Picking out a crystal with the right effective electron mass from crystals that contain sulfur

We have 10 crystals that contain sulfur, and we want to find one with an effective electron mass of 0.223 mₑ, within 0.020 mₑ. The effective electron mass is calculated with WC in GPAW, one candidate at a time. The atomic positions and cell shapes come from an earlier relaxation with PBEsol. Here are the candidates together with their minimum direct gaps, taken from earlier calculations.

| candidate | structure | minimum direct gap (eV) |
|---|---|---|
| Cd4HgS5 | Imm2 | 0.62 |
| Pb4Te2SeS | Cm | 0.91 |
| LiIn2AgS4 | I-4 | 1.22 |
| NaYSO | Pmm2 | 1.98 |
| Cd2SeS | R3m | 0.56 |
| Pb3TeSeS | P3m1 | 0.39 |
| Ba2SrSO6 | Fm-3m | 3.66 |
| Zn3Cd3SeS5 | P3m1 | 1.11 |
| TiSeS | I2_12_12_1 | 1.40 |
| Cd6SeS5 | P3m1 | 0.63 |

Earlier results for crystals that contain sulfur show that those with a larger minimum direct gap mostly have a larger effective electron mass as well. We can use this to guide our choice among the candidates.

To begin, we calculate TiSeS and obtain an effective electron mass of 1.307 mₑ. To bring the value down, a crystal with a smaller minimum direct gap is needed. Cd2SeS, with a minimum direct gap of 0.56 eV, gives 0.071 mₑ. Joining the last two results with a straight line points to a minimum direct gap near 0.66 eV. We choose Cd6SeS5, whose minimum direct gap of 0.63 eV is closest, and get 0.095 mₑ. Since the value is too low, a crystal with a larger minimum direct gap is chosen next. This is Pb4Te2SeS, with 0.91 eV, and it gives 0.391 mₑ. The search has now run its course without finding the crystal it was looking for. Based on the results and the rule we followed, the minimum direct gap of that crystal should lie between 0.63 eV and 0.91 eV. The remaining candidates all lie outside this range. For reference, the closest result was that of Cd6SeS5, at 0.095 mₑ.